Using PBE in CP2K, we go through 10 films with (010) faces one at a time, looking for an ionisation energy of 6.915 eV within 0.200 eV. Before these calculations, the crystal structures were relaxed with a different method, PBEsol. For reference, these are the band gaps of the candidates from earlier calculations.

| candidate | crystal structure | film | band gap (eV) |
|---|---|---|---|
| Si3GeCl(010) | – | 13 Å, H-capped, Cl at the surface | 0.7 |
| GeSnO4(010) | Cmmm | 9.8 Å | 0.8 |
| ZrTiS4(010) | P2_1/m | 5.5 Å | 0.5 |
| Ge2N2O(010) | Cc | 5.4 Å | 2.4 |
| CaMgSi(010) | – | 9 Å, Mg at the surface | 0.3 |
| SrCaSn(010) | Pnma | 10.3 Å | 0.3 |
| AlBN2(010) | Cm | 5.3 Å | 2.0 |
| GeSnTeSe(010) | Cm | 8.4 Å | 0.6 |
| Si3Sn(010) | Fmm2 | 19.2 Å, H-capped | 0.5 |
| TiO2(010) | Pbca | 13.8 Å | 2.3 |

Earlier results for films with (010) faces show that those with a larger band gap mostly have a higher ionisation energy. We use this to guide the choice.

The first candidate is Si3Sn(010), and its ionisation energy comes out as 4.312 eV. Below the target, so we choose AlBN2(010), whose band gap of 2.0 eV is larger, and obtain 4.988 eV. Too low, so we move to a larger band gap and try Ge2N2O(010) (2.4 eV), which gives 6.891 eV. That is within the tolerance, so the search is over.